At which biaxial strain in the (0001) plane does the band gap of MgAlInO4 (R3m) equal 2.469 eV, within 0.007 eV? Calculations with PBEsol in VASP 6.6.1 settle it. The search is limited to -0.8, 0, +0.8 and +1.6 %. Runs cannot be made at any other setting.

The search starts at +0.8 %. The result is 2.519 eV.

The result lies above the target. A second setting is needed to see the trend. At 0 %, the value is 2.567 eV.

The last two runs define a straight line. It meets the target near +1.63 %. The run is made at +1.6 %, the nearest setting, and gives 2.470 eV.

The result meets the target of 2.469 eV within the tolerance. The search stops after three runs.